# Matching a chosen formation energy within crystals that contain arsenic

We are looking for a crystal with a formation energy of −0.0826 eV/atom, give or take 0.0200 eV/atom, among 10 crystals that contain arsenic. Each candidate is calculated in turn with vdW-DF-cx, using SIESTA. Known values of mean atomic mass for all candidates:

```
candidate,structure,mean atomic mass (u)
Ag3AsS3,R3c,70.67
CdSiAs2,I-42d,72.58
SiPbAs2,I-42d,96.28
GaIn2Sb2As,C2,102.97
GaInAs2,R-3m,83.60
AlGaAsN,P3m1,46.41
Mg4ZnCdAs4,Pm,57.47
BaMgAsF,P4/nmm,63.89
Zn2Sn2As3P,C2,77.99
Al4SbAs2P,R3m,51.31
```

Previous results suggest that, for crystals that contain arsenic, the formation energy is mostly higher where the mean atomic mass is higher. Candidates are picked with this in mind.

We begin with SiPbAs2. Its formation energy is calculated as 0.0362 eV/atom. Above target, hence a candidate with a lower mean atomic mass: GaInAs2, with 83.60 u, giving −0.0642 eV/atom. That is the one. Two runs in all.